**Locating a given band gap among crystals that contain oxygen**

Out of 11 crystals that contain oxygen, the search looks for one with a band gap of 3.065 eV ± 0.100 eV. Each candidate is calculated in turn with HSE06@PBE in GPAW 26.7.0. The geometries used here were obtained from an earlier relaxation with rVV10. Listed below is the mean atomic mass of each candidate, which is known beforehand.

```
candidate         mean atomic mass (u)
CdSnO2 (Cmc2_1)                     66
Sr2NbBiO6 (Pmm2)                    57
SnO (Pmn2_1)                        67
Pt2SeSO2 (Pm)                       89
BiSbAs2O8 (Pm)                      51
MoO3 (Pnma)                         36
PdPtTe4O10 (P-1)                    61
WMoO6 (Pmc2_1)                      47
PbO (P4/nmm)                       112
WMo3O12 (Pm)                        41
LaNbPb2O6 (Pmm2)                    74
```

In earlier results for crystals that contain oxygen, the band gap was mostly smaller when the mean atomic mass was higher. This tendency is used to select among the candidates. For PdPtTe4O10, the first crystal calculated, the band gap is 1.934 eV. This result is too low. A crystal with a lower mean atomic mass is therefore next. This is MoO3, with a mean atomic mass of 36 u. It gives 3.428 eV. A linear estimate from the last two results places the target near a mean atomic mass of 42 u. The closest remaining candidate is WMo3O12, at 41 u, which yields 3.013 eV. The search therefore ends with this crystal, having required three runs in total.